Calculations with LDA in GPAW are made, candidate by candidate, to find which of 11 crystals that contain zinc reaches a band gap of 0.791 eV within 0.100 eV. The geometries used here were obtained from an earlier relaxation with r2SCAN. Values of mean atomic mass, already known, are tabulated for the candidates below.

```
candidate    structure  mean atomic mass (u)
MgZn2Se3          P3m1                    65
HfZn2SiO6       P2_1/c                    43
ZnS             P6_3mc                    49
HfZnN2        I4_1/amd                    68
Zn4Te2SeS         P3m1                    78
MgZn2Te3          P3m1                    90
ZnAlInTe2S2         C2                    75
Zn2Cd3HgS6          Cm                    72
Zn2AlGa3O8        R-3m                    35
ZnAg         CsCl type                    87
Zn2CdO3             R3                    49
```

Among crystals that contain zinc, a higher mean atomic mass has mostly gone with a smaller band gap in earlier results. The choice of candidate is guided by this.

The first candidate is Zn4Te2SeS, with a calculated band gap of 0.168 eV.

As the last value lies below the target, HfZnN2, with a lower mean atomic mass of 68 u, follows. It yields 1.011 eV.

A straight line through the last two results puts the target at a mean atomic mass of about 71 u. Of the remaining candidates, Zn2Cd3HgS6 comes nearest (72 u) and gives 0.710 eV.

This is the crystal that was looked for. The search is concluded after three runs.